The runs below seek the biaxial strain in the (001) plane at which AlP (zinc blende) has a density of 2.40 g/cm³, within 0.01 g/cm³. All of them were carried out with SCAN in VASP. Runs can be carried out at -4.5, -3, -1.5 and 0 % and at no other settings.

Starting at 0 %, the value obtained is 2.35 g/cm³.

The value so far was too low, and since stretching a crystal usually lowers its density, the search moved to -1.5 %, which gave 2.39 g/cm³. As this lies within the tolerance of the target, the search ended at this point.